The aim was to identify the share of K replaced by Rb at which K4ZnP2 (R-3m) has a formation energy of -0.3593 eV/atom, within 0.0010 eV/atom. To this end, PBEsol calculations were carried out with VASP 6.6.1. No runs are possible at settings other than 0, 25, 50, 75 and 100 %.

A value of -0.3772 eV/atom resulted from the initial run at 0 %.

The first run was performed at an end of the range of settings and fell short of the target. The remaining candidates therefore lay on one side only, and the calculation was repeated with 50 %, giving -0.3596 eV/atom. Agreement within the tolerance was thereby reached after two runs, and the search was ended.